To find which of 13 films that contain aluminium has a band gap of 2.4 eV within 0.1 eV, I calculated the candidates one by one using VASP 6.6.1 at the PBEsol level.

The table below lists the mean nearest-neighbour distance of each candidate, taken from earlier calculations.

<table>
<tr><th>candidate</th><th>crystal structure</th><th>film</th><th>mean nearest-neighbour distance (Å)</th></tr>
<tr><td>GaAlAs2(100)</td><td>Pmn2_1</td><td>4.0 Å</td><td>2.396</td></tr>
<tr><td>Al2SbP(11-20)</td><td>R3m</td><td>10.3 Å</td><td>2.427</td></tr>
<tr><td>LuYMgAl(110)</td><td>F-43m</td><td>5.1 Å</td><td>3.022</td></tr>
<tr><td>Al5SbAs4(100)</td><td>I-4m2</td><td>8.2 Å</td><td>2.463</td></tr>
<tr><td>AlNi3B2(001)</td><td>–</td><td>9 Å, Al at the surface</td><td>2.014</td></tr>
<tr><td>ScAlP2(11-20)</td><td>P3m1</td><td>4.0 Å</td><td>2.349</td></tr>
<tr><td>Al5Ga2N7(110)</td><td>–</td><td>11 Å, Ga at the surface</td><td>1.871</td></tr>
<tr><td>AlIn3P4(11-20)</td><td>P3m1</td><td>4.1 Å</td><td>2.415</td></tr>
<tr><td>Al2Ru2Ge(001)</td><td>–</td><td>14 Å, Ge at the surface</td><td>2.539</td></tr>
<tr><td>Al2SbAs(11-20)</td><td>P3m1</td><td>10.4 Å</td><td>2.496</td></tr>
<tr><td>AlAg(11-20)</td><td>R-3m</td><td>8.8 Å</td><td>2.716</td></tr>
<tr><td>AlInO3(11-20)</td><td>R3m</td><td>8.1 Å</td><td>1.892</td></tr>
<tr><td>TiAl3(100)</td><td>I4/mmm</td><td>5.7 Å</td><td>2.703</td></tr>
</table>

In earlier results for films that contain aluminium, those with a larger mean nearest-neighbour distance mostly had a smaller band gap. I relied on this when choosing the next candidate.

A first calculation for Al5SbAs4(100) gave 0.7 eV. To bring the value up, I chose Al5Ga2N7(110), whose mean nearest-neighbour distance is smaller at 1.871 Å. Its result was 2.4 eV. That places the crystal within the tolerance, and the search among the candidates ended there.